Target: a volume per atom of 31.11 Å³ for GeSnTe2 (P4/mmm), within 0.09 Å³, to be reached by adjusting the biaxial strain in the (001) plane. Runs use r2SCAN in GPAW. The settings open to us are limited to 0, +1, +2 and +3 %.

The first run, at 0 %, gives 29.34 Å³. Next run: +2 %, chosen because the value is too low and stretching a crystal usually gives it more volume. It gives 30.51 Å³. Drawing a straight line through the last two results puts the target near +3.0 %. Next run at +3 %, the nearest available, gives 31.10 Å³. Target reached within the tolerance after three runs, so no further runs are needed.

The runs, in the sequence they were carried out:

| strain (%) | volume per atom (Å³) |
|---|---|
| 0 | 29.34 |
| 2 | 30.51 |
| 3 | 31.10 |